The question considered here is the pressure at which CdSn3O4 (Pmm2) attains a change in volume per atom of −3.48 %, with a tolerance of 0.30 %. Calculations with r2SCAN+D3(BJ), carried out in VASP 6.6.1, are used to answer it. Calculations are available only at 1.5, 3, 4.5 and 6 GPa.

Initially, a run is made at 3 GPa. It returns −5.83 %.

The value lies below the target, but with only one point the direction in which to proceed is undetermined. A run at 1.5 GPa gives −3.28 %. This lies within the tolerance, and no further runs are required.